Searching crystals of four elements for a given longitudinal speed of sound

Which of these 12 crystals of four elements has a longitudinal speed of sound of 3.884 km/s, within 0.100 km/s? Each candidate is calculated in turn, with MACE-MPA-0+D3(BJ) in MACE. The table gives the mean atomic mass, known for all candidates.

```json
[
  {"candidate": "ZnIn4CdO8 (F-43m)", "mean atomic mass (u)": 54.65},
  {"candidate": "Mg2ZnBe2O5 (Imm2)", "mean atomic mass (u)": 21.20},
  {"candidate": "MgZnCdSe3 (P3m1)", "mean atomic mass (u)": 73.17},
  {"candidate": "BaMgMnO3 (Imm2)", "mean atomic mass (u)": 44.09},
  {"candidate": "MgSiP2O8 (Amm2)", "mean atomic mass (u)": 20.19},
  {"candidate": "ZrTiPb2O6 (Cm)", "mean atomic mass (u)": 64.95},
  {"candidate": "ScTaN2O (Cmmm)", "mean atomic mass (u)": 53.98},
  {"candidate": "SiSn2PbO8 (C2)", "mean atomic mass (u)": 50.06},
  {"candidate": "In2GeSnO7 (Cm)", "mean atomic mass (u)": 48.45},
  {"candidate": "Zn2Al3GaO8 (R-3m)", "mean atomic mass (u)": 29.24},
  {"candidate": "BaSrTi2O6 (Fm-3m)", "mean atomic mass (u)": 41.67},
  {"candidate": "Zn2Cd4SeS5 (P3m1)", "mean atomic mass (u)": 68.31}
]
```

For crystals of four elements, a higher mean atomic mass mostly goes with a lower longitudinal speed of sound. We use this to pick the next candidate.

1. The first candidate is Zn2Al3GaO8. Its longitudinal speed of sound comes out at 8.048 km/s.
2. Since the result is too high, the next candidate has a higher mean atomic mass. This is MgZnCdSe3, with 73.17 u. Its result: 3.934 km/s.

This crystal matches the target 3.884 km/s. The search stops after two runs.